The task is to find, among 8 films with (010) faces, a crystal whose ionisation energy lies within 0.07 eV of 6.14 eV. Candidates are calculated one after the other with rev-vdW-DF2 in VASP. Structural relaxation had been done earlier, with PBEsol. Values of the band gap for all candidates come from earlier calculations and are shown here.

| candidate | crystal structure | film | band gap (eV) |
|---|---|---|---|
| HfTiO4(010) | P2_12_12 | 5.1 Å | 2.91 |
| Ge3TeSeS(010) | Cm | 7.9 Å | 0.74 |
| ScInN2(010) | Pmmn | 6.9 Å | 1.26 |
| Ge4Sn2Te3Se3(010) | Cm | 18.8 Å | 0.34 |
| CdAs(010) | Pbca | 7.8 Å | 0.62 |
| Ba2LaSbO6(010) | C2/m | 9.1 Å | 1.66 |
| Y2ScGaN4(010) | Cm | 8.1 Å | 0.59 |
| Al4AsP3(010) | Cm | 3.9 Å | 2.14 |

Since earlier results for films with (010) faces show a larger band gap mostly going with a higher ionisation energy, the band gap is used to guide the choice.

1. The first result is that of Ba2LaSbO6(010): 5.25 eV.
2. This is below the target, and Al4AsP3(010) is chosen next for its larger band gap of 2.14 eV. It yields 6.06 eV.
3. The result lies below the target. The next candidate therefore has a larger band gap: HfTiO4(010), at 2.91 eV, which gives 6.98 eV.

The search stops without a match. Based on the values obtained so far, a suitable crystal would need a band gap from 2.14 eV to 2.91 eV, and no remaining candidate has one in that range. Of the crystals computed, Al4AsP3(010) came nearest, with 6.06 eV.